### Search over pressure for a chosen volume per atom of Sn (I4/mmm)

For Sn (I4/mmm), the pressure giving a volume per atom of 23.71 Å³, to within 0.20 Å³, was sought through a series of calculations with PBEsol in the unnamed code. The available settings were limited to -2, 0, 5 and 7.5 GPa, and no runs were made at other values.

The first run, at 0 GPa, gave 26.49 Å³. The result up to this point was too high. Because pressure lowers the volume per atom, the setting was changed to 5 GPa. This gave 24.56 Å³. The straight line through the two most recent results crossed the target near 7.2 GPa. At 7.5 GPa, the nearest available setting, the result was 23.83 Å³. The result lay within the tolerance around the target of 23.71 Å³, so no further run was made.